### Search over share of Ti replaced by Ta for a set Poisson's ratio in TiB2 (P6/mmm)

Target: a Poisson's ratio of 0.167 for TiB2 (P6/mmm), within 0.005. The setting varied is share of Ti replaced by Ta, and each run uses PET-OMAD-S in UPET. The available settings are limited to 0, 33.3, 66.7 and 100 %.

The search starts at 100 %, which gives 0.223. Too high at the first, end-of-range setting. That leaves settings on one side only. The next, 33.3 %, gives 0.132.

The straight line through the two most recent runs meets the target at about 59 %. At 66.7 %, the nearest setting, the result is 0.169. That is close enough to 0.167, and the search finishes here.

For reference, the runs are tabulated here in the sequence in which they were made.

| share replaced (%) | Poisson's ratio |
|---|---|
| 100 | 0.223 |
| 33.3 | 0.132 |
| 66.7 | 0.169 |